### Locating a crystal with a given density among crystals of space group R3m

We have 14 crystals of space group R3m and want one with a density of 3.269 g/cm³, give or take 0.200 g/cm³. The density is obtained from PET-MAD-S 1.6 calculations in UPET, for one candidate after another.

The table below gives the known mean atomic mass of each candidate.

| candidate | mean atomic mass (u) |
|---|---|
| Al4SbP3 | 40 |
| NbCu3Se3S | 69 |
| Al7InP8 | 34 |
| SrCaNF | 40 |
| Al3Ga2AsP4 | 42 |
| HfSi4C5 | 35 |
| TiWMoC2 | 70 |
| Cd3PbS4 | 84 |
| Zn3GaInO6 | 43 |
| SiPb3 | 162 |
| NaSeCN | 32 |
| In4P3N | 71 |
| Si5Ge3 | 45 |
| Re3MoTe4S4 | 108 |

Earlier results for crystals of space group R3m show that those with a higher mean atomic mass mostly have a higher density. This guides the choice of the next candidate.

For the first candidate, NaSeCN, the calculation gives 2.436 g/cm³.

The value is below the target, so we turn to a crystal with a higher mean atomic mass. For Si5Ge3, at 45 u, the result is 3.530 g/cm³.

The linear estimate from the last two results places the target near a mean atomic mass of 42 u. The closest remaining candidate is Al3Ga2AsP4, at 42 u, which yields 3.333 g/cm³.

This is the crystal we were looking for, and the search ends here.